Finding the strain along [100] under uniaxial stress that gives Zr2SiGeO8 (I-4) the transverse strain we want

Which strain along [100] under uniaxial stress gives Zr2SiGeO8 (I-4) a transverse strain of 0.431 %, to within 0.060 %? We find out by calculating with PET-OMat-S in UPET. The runs are limited to -1.6, -0.8, +0.8 and +1.6 %, and nothing in between.

We start at -0.8 % and get 0.274 %.

Right now we are too low. Here the physics helps: a crystal that is stretched in one direction usually shrinks across it. That points us to -1.6 %, which gives 0.552 %. We end up stuck between -1.6 % and -0.8 %. They are neighbours, and 0.431 % lies between their results, yet neither is within the tolerance. -1.6 % comes closest with 0.552 %. A straight line between the two puts the target at roughly -1.25 %.